Zn (hcp): finding the share of Zn replaced by Ag that gives the wanted density

We want the density of Zn (hcp) to be 10.7 g/cm³, give or take 0.1 g/cm³. The setting we change is the share of Zn replaced by Ag. Each run is a PBEsol calculation in VASP. The calculations can be done at 12.5, 62.5, 75 and 100 %. No other settings are available.

The first run, at 75 %, gives 10.1 g/cm³. That is too low. One run does not tell us which way to go, so we try a second setting, 62.5 %. It gives 9.8 g/cm³. That step went the wrong way. So the next run is at 100 %, on the other side. It gives 10.7 g/cm³. Good, that is within the tolerance. No more runs are needed.